The goal is to find the strain along [0001] under uniaxial stress that brings the mean nearest-neighbour distance of Hg (P6/mmm) to 3.1605 Å, with a tolerance of 0.0010 Å. Each run is a PET-MAD-S 1.6 calculation in UPET. The available runs cover -1.6, -0.8, 0, +0.8 and +1.6 %, and no other settings.

We start at 0 % and get 3.1452 Å.
The current value is too low. We know that stretching a crystal usually moves its atoms apart. That points to +1.6 % as the next setting, and it gives 3.1612 Å.
This lies within the tolerance of the target, so no further runs are needed.